**Finding the pressure that gives ZnCdSeS (P3m1) the wanted band gap**

To find at which pressure the band gap of ZnCdSeS (P3m1) comes to 0.669 eV, within 0.006 eV, we ran calculations with PBEsol in GPAW. Calculations can be run only at the following settings: 0, 2, 4 and 6 GPa.

The search begins at 0 GPa. The result is 0.591 eV. The starting setting sat at the edge of what is available, and the value it produced is too low. That leaves only settings on one side. Running 4 GPa next gives 0.670 eV. The value falls within the tolerance of the target, which completes the search in two runs.